Search among crystals of space group Pmmm for a wanted maximum zone-centre phonon frequency without LO shift

Target maximum zone-centre phonon frequency without LO shift 702.2 cm⁻¹, tolerance 30.0 cm⁻¹, among 16 crystals of space group Pmmm. Calculations one candidate at a time, PET-OMAD-S in UPET. Known mean nearest-neighbour distance per candidate, taken from previous calculations:

```
candidate   mean nearest-neighbour distance (Å)
Ti2Nb2CN3                                 2.141
ZrTiH2                                    1.909
ScTaB4                                    1.998
LiInS2                                    2.519
Ta3VC4                                    2.163
Tl2Pt10AsP                                2.551
Al5Cu                                     2.723
TiTaCu2                                   2.670
LiAlS2                                    2.362
LiGaS2                                    2.390
Pt3PbS4                                   2.368
Ta3NbC4                                   2.211
Ge6Te3SeS2                                2.821
Cd8Te7S                                   2.897
CsGeI2Br                                  3.074
Sn8Te7S                                   3.056
```

Earlier results for crystals of space group Pmmm show that a larger mean nearest-neighbour distance mostly goes with a lower maximum zone-centre phonon frequency without LO shift. This guides the choice of the next candidate.

First run on Ta3NbC4: 661.2 cm⁻¹.

Being below the target, this result points to a crystal with a smaller mean nearest-neighbour distance. Ti2Nb2CN3, whose mean nearest-neighbour distance is 2.141 Å, gives 716.2 cm⁻¹.

This crystal is the one sought. Search complete.